We look for the biaxial strain in the (0001) plane that brings the minimum direct gap of AlGaIn2O6 (R3) to 1.85 eV, within 0.01 eV, calculating each setting with PBEsol in VASP. These calculations start from structures that had already been relaxed with PBE. The settings available for the runs are 0, +0.8, +1.6 and +2.4 %, and no others.

First setting: 0 %. Result: 1.94 eV. The value from the first run, made at the extreme setting, is too high. With only one direction left, we take +1.6 % next. The result is 1.76 eV. A straight line through the last two runs reaches the target at about +0.80 %. The nearest available setting is +0.8 %, which gives 1.85 eV. The value lies within the tolerance of the target, so no further runs are needed.